## Target maximum zone-centre phonon frequency without LO shift among crystals of space group P3m1 that contain nitrogen

Among 14 crystals of space group P3m1 that contain nitrogen, a crystal with a maximum zone-centre phonon frequency without LO shift of 474 cm⁻¹, within 9 cm⁻¹, is sought. Each candidate is calculated in turn with PET-OMat-S using UPET.

Known values of mean atomic mass for all candidates are given below.

| candidate | mean atomic mass (u) |
|---|---|
| AlGa5SbN5 | 47.28 |
| ZrHfTiN3 | 59.93 |
| ZrTiRuN3 | 47.03 |
| HfRuN2 | 76.89 |
| Hf3Cr3CN5 | 64.46 |
| YGaN2 | 46.66 |
| InTlSbN | 113.74 |
| HgSnN2 | 86.83 |
| Al4InBN6 | 26.47 |
| Al2GaN3 | 27.62 |
| Ga3InAsN3 | 55.12 |
| ZrHfVN3 | 60.45 |
| MgTiN2 | 25.05 |
| AlIn2Sb2N | 85.69 |

In earlier results for crystals of space group P3m1 that contain nitrogen, the maximum zone-centre phonon frequency without LO shift is mostly lower when the mean atomic mass is higher. This relation is used to select the next candidate.

Candidate 1 is Al2GaN3, and the result is 759 cm⁻¹. The result is too high. The next candidate, Hf3Cr3CN5, has a higher mean atomic mass (64.46 u) and gives 612 cm⁻¹. With the result too high, the search turns to a higher mean atomic mass. HgSnN2, with 86.83 u, gives 589 cm⁻¹. Too high. Moving to a higher mean atomic mass, the next candidate is InTlSbN (113.74 u), with a result of 472 cm⁻¹. The search ends here, since this crystal meets the target within the tolerance.